The question addressed here is at which biaxial strain in the (001) plane the band gap of Rb2Pd3Se4 (Fddd) comes to 0.815 eV, allowing a deviation of 0.008 eV. Calculations with PBEsol, run in Quantum ESPRESSO 7.5, are used to answer it. Calculations in this data set can be run only at -1.5, -0.75, 0, +0.75 and +1.5 %, and no intermediate settings are available.

Starting at 0 %, the value obtained is 0.849 eV.

This is too high, and a single run does not show which way to move, so a second run is made at −0.75 %, which gives 0.812 eV.

As this lies within the tolerance of the target, the search ended at this point.